The question here is at which biaxial strain in the (001) plane the in-plane stress of Fe3Pt (Cu3Au type) reaches -1.70 GPa, within 0.30 GPa, and we answer it with PBEsol calculations in GPAW. What we have to work with is a fixed set of settings, namely -2.4, -1.2, +1.2 and +2.4 %.

We start at +1.2 %, which gives 1.10 GPa.

What we have so far is too high. Physics helps here: more stretching needs more tensile stress. Following that, the next setting is -1.2 %, and it gives -1.57 GPa.

That is close enough, and with two runs made the search is finished.